This page follows a search among 12 crystals that contain aluminium for a density of 3.51 g/cm³, within 0.20 g/cm³. Each candidate gets its own PBE calculation in GPAW. We start from the mean atomic mass, already known for all candidates:

| candidate | structure | mean atomic mass (u) |
|---|---|---|
| CaAl2GaAs | P3m1 | 47.74 |
| AlFeSbN | P3m1 | 54.65 |
| AlB2N3 | R32 | 15.10 |
| KAlF4 | I-4m2 | 23.68 |
| TiAl4Cu | P4/nmm | 36.56 |
| Al3GaSbAs3 | R3m | 62.15 |
| BaHfAl2O6 | Imm2 | 46.58 |
| ZrAl | WC type | 59.10 |
| AlIn2N3 | P-3m1 | 49.77 |
| AlAgO2 | R-3m | 41.71 |
| ScAl2InO6 | Imm2 | 30.97 |
| Al2CoIr | P4/mmm | 76.28 |

Among crystals that contain aluminium, a higher mean atomic mass mostly goes with a higher density, according to earlier results. This guides which candidate we try.

We start with Al3GaSbAs3, which gives 4.10 g/cm³. This is too high, so we move to a crystal with a lower mean atomic mass: ZrAl, with 59.10 u. It gives 4.90 g/cm³. The result for ZrAl moves away from the target, against the rule of thumb, so the mean atomic mass does not decide everything. Since the value is too high, we try CaAl2GaAs, which has a lower mean atomic mass (47.74 u). It gives 3.53 g/cm³. The search therefore ends with this crystal as the one we are looking for.